**Pressure as a control on the lattice parameter c of Si2GeSn (P3m1)**

Our target is a lattice parameter c of 6.754 Å for Si2GeSn (P3m1), within 0.004 Å. We vary the pressure and calculate each setting with MACE-MPA-0 in MACE. We treat the settings as a discrete list: 0, 1, 2 and 4 GPa. A run at any value outside this list is not possible.

A first calculation at 0 GPa gives 6.840 Å. So far the result is too high. We know that pressure usually shortens the lattice parameters. This points us to 2 GPa, and the run there gives 6.791 Å. A straight line through the last two runs reaches the target at about 3.5 GPa. The nearest available setting is 4 GPa, which gives 6.752 Å. The result matches 6.754 Å within the tolerance, which ends the search.